Candidates from a set of 9 crystals of the CsCl type are calculated in turn, with r2SCAN+SOC in VASP, until one has a Fermi velocity within 0.30 ×10⁵ m/s of 11.15 ×10⁵ m/s. The crystal structures were relaxed beforehand with r2SCAN.

Listed below is the mean atomic mass, already available, for each candidate.

| candidate | mean atomic mass (u) |
|---|---|
| InPd | 111 |
| LaAg | 123 |
| MgPd | 65 |
| AlRu | 64 |
| AgW | 146 |
| LaIn | 127 |
| AlPd | 67 |
| LaCd | 126 |
| LiHg | 104 |

Previous results for crystals of the CsCl type relate the two properties. Those with a higher mean atomic mass mostly have a lower Fermi velocity, and this directs the choice. LiHg is calculated first and gives a Fermi velocity of 12.14 ×10⁵ m/s. The result exceeds the target. The next candidate should have a higher mean atomic mass, and InPd, at 111 u, is chosen. It yields 11.36 ×10⁵ m/s. InPd gives 11.36 ×10⁵ m/s and satisfies the requirement. In total, two runs were made.